We want to find the biaxial strain in the (0001) plane at which the birefringence of NaNbO3 (R-3) reaches -0.397, within 0.001. We answer this with calculations using r2SCAN in the unnamed code. Only the following settings are possible for the runs: -2, -1, 0, +1 and +2 %.

At 0 %, the first run gives -0.385. The result is too high. One run is not enough to show the direction. So we also run at +1 %, which gives -0.391. The last two runs give a linear estimate of about +2.0 %. The nearest available setting is +2 %. It gives -0.397. That is close enough to the target of -0.397. The search stops here.